Using PET-OMat-S in UPET, we look for the biaxial strain in the (001) plane that brings the in-plane stress of ThCu2Sn2 (P4/nmm) to -1.34 GPa, allowing a tolerance of 0.20 GPa. Calculations are available only at the following settings: -2, -1, +1 and +2 %.

Starting at +2 %, the result is 1.64 GPa. The current value is too high, and the physics offers a clear guide here: more stretching needs more tensile stress. Following this, the search turns to +1 %, where the value is 0.84 GPa.

A straight line through the last two runs reaches the target at about -1.7 %. The nearest available setting is -2 %, which gives -1.84 GPa. From a linear estimate based on the last two runs, the target should lie near -1.4 %. A run at the nearest available setting, -1 %, gives -0.83 GPa. The settings -2 % and -1 % are neighbours in the available range, and the target of -1.34 GPa lies between their results, yet neither result falls within the tolerance. The closest is -2 %, with -1.84 GPa. A straight line between the two results would reach the target at about -1.5 %.